Choosing the pressure that gives Lu (hcp) a target density

Here is a search problem. For Lu (hcp), at which pressure does the density come to 10.27 g/cm³ within 0.06 g/cm³? The runs use PBE in the unnamed code. Only the settings -2, -1, 0, 0.3, 0.7, 1.5, 3, 5, 7.5 and 10 GPa are open to us, so we work with these.

Our first try is at 0 GPa, and it comes out at 9.99 g/cm³.

So far the result is too low. Here it helps that pressure raises the density. Following that, we move to 0.3 GPa, which gives 10.05 g/cm³.

A straight line through the last two runs reaches the target at about 1.40 GPa. The nearest available setting is 1.5 GPa, and it gives 10.29 g/cm³.

The result falls within the tolerance, so the search is finished after three runs.